## Crystals that contain silicon with a given minimum direct gap

Target: a minimum direct gap of 6.103 eV (within 0.100 eV) among 9 crystals that contain silicon. Candidates are calculated one at a time with PBE+D3(BJ) using SIESTA. The crystal structures were relaxed beforehand with PBEsol. For every candidate the mean atomic mass is available beforehand:

| candidate | mean atomic mass (u) |
|---|---|
| Mg2SiGeO6 (Cc) | 24.53 |
| SiO2 (P4_32_12) | 20.03 |
| Si3N4 (P31c) | 20.04 |
| Si3N4 (P6_3/m) | 20.04 |
| Si3N4 (Fd-3m) | 20.04 |
| Mg2SiO4 (P-3m1) | 20.10 |
| Mg2SiS4 (spinel) | 29.28 |
| SiGeSnN4 (P2_1/m) | 39.35 |
| Si3Ge3N8 (R-3m) | 29.59 |

Earlier results for crystals that contain silicon show that those with a higher mean atomic mass mostly have a smaller minimum direct gap. This trend guides the choice of candidates, and it applies only to crystals that contain silicon.

The search begins with SiGeSnN4, whose minimum direct gap comes out at 1.902 eV. The next candidate, Mg2SiO4, has a lower mean atomic mass of 20.10 u and gives 4.761 eV. The result falls short of the target. Next is SiO2, whose mean atomic mass is lower at 20.03 u, and it gives 6.106 eV. The search stops here, since this crystal meets the target. Total: three runs.